The volume per atom of Si2Ge3Sn3 (P3m1) depends on the pressure. Runs with GFN1-xTB in tblite are used to find where it comes to 24.701 Å³, within 0.100 Å³. Runs can only be done at 0, 1.5, 3 and 6 GPa. Nothing in between is available.

Starting at 0 GPa, the calculation returns 26.862 Å³.

The value so far is too high. Since pressure lowers the volume per atom, the next run moves to 1.5 GPa, which gives 26.168 Å³.

From a linear estimate through the last two points, the target lies near 4.7 GPa. The closest available setting, 6 GPa, yields 24.651 Å³.

The target of 24.701 Å³ is met within the tolerance, and the search finishes after three runs.